For Ca3SbN (Pm-3m), the density depends on the share of Ca replaced by Sr. This search finds the share of Ca replaced by Sr that gives a density of 4.139 g/cm³, within 0.070 g/cm³. The calculations are done with LAK in VASP. Runs are possible only at the following settings: 0, 33.3, 66.7 and 100 %.

The search starts at 66.7 %. The result is 4.322 g/cm³. The first value exceeds the target. To find the direction, a second run is made at 33.3 %. Its result is 3.997 g/cm³. For 33.3 % and 66.7 %, the two results lie on opposite sides of 4.139 g/cm³. These settings are neighbours, so no setting in between can be tried. Neither result is within the tolerance. The closer one is 3.997 g/cm³, from 33.3 %. Linear interpolation gives an estimate of about 48 %.